To find which of 12 crystals of space group Imm2 reaches a Fermi velocity of 3.507 ×10⁵ m/s within 0.080 ×10⁵ m/s, the candidates are calculated one by one with PBE in SIESTA. The following table gives the known mean atomic mass of every candidate.

| candidate | mean atomic mass (u) |
|---|---|
| NiPtMo | 116.57 |
| CrCoCu | 58.16 |
| NbNiPt | 115.56 |
| PtRu3 | 124.57 |
| FeNiPt | 103.21 |
| Nb2CN | 52.96 |
| VWN2 | 65.70 |
| IrRu3 | 123.86 |
| Ti2AlAs | 49.41 |
| NbVP2 | 51.45 |
| MnCoRu2 | 79.00 |
| VNiPt | 101.57 |

Within crystals of space group Imm2, earlier results show that the Fermi velocity is mostly higher where the mean atomic mass is higher. This tendency guides the selection.

The first candidate is MnCoRu2, with a Fermi velocity of 2.609 ×10⁵ m/s.

To bring the value up, the next candidate is FeNiPt, whose mean atomic mass is higher at 103.21 u. The result is 3.543 ×10⁵ m/s.

The tolerance is satisfied, which identifies this crystal as the one the search was looking for.